**Screening crystals that contain mercury by minimum direct gap**

To find a minimum direct gap of 1.186 eV, within 0.070 eV, among 8 crystals that contain mercury, we evaluate the candidates one at a time with HSEsol in VASP 6.6.1. The structures we use had previously been relaxed with a different method, PBE+D3(BJ). The following table gives the known mean atomic mass of all candidates.

```
candidate          mean atomic mass (u)
CdHgCl4 (C2/m)                       76
HgS (zinc blende)                   116
HgSe (P3_221)                       140
HgS (P3_221)                        116
HgPbTeSe (P6_3mc)                   154
CdHgI4 (P-4m2)                      137
Hg6Si2O7 (C2/m)                      91
CdHgBr4 (P-4m2)                     105
```

For crystals that contain mercury, earlier results link a higher mean atomic mass to a smaller minimum direct gap in most cases, and the search relies on this link. The first candidate is CdHgCl4, and its minimum direct gap is 3.745 eV. Since the value is too high, the search moves to CdHgI4, whose mean atomic mass is higher at 137 u. Its result is 2.306 eV. To bring the result down, the next candidate is HgPbTeSe, whose mean atomic mass of 154 u is higher. It gives 0.992 eV. Since the value is too low, the search moves to HgSe, whose mean atomic mass is lower at 140 u. Its result is 1.232 eV. This meets the target of 1.186 eV, so this crystal is the one sought.